Which strain along [100] under uniaxial stress gives ScAlO3 (Cm) a minimum direct gap of 3.794 eV, within 0.005 eV? Calculations with LAK in VASP settle this. The crystal structures used here are relaxed beforehand with r2SCAN. Only -2.4, -1.6, -0.8 and 0 % are available as settings for the runs.

At 0 %, the first calculation yields 3.773 eV. Our first run sits at an extreme setting, and its value comes out too low. Only settings on one side remain, so we try -0.8 % next, which gives 3.794 eV. That hits the target. The search ends at -0.8 % with 3.794 eV, after two runs.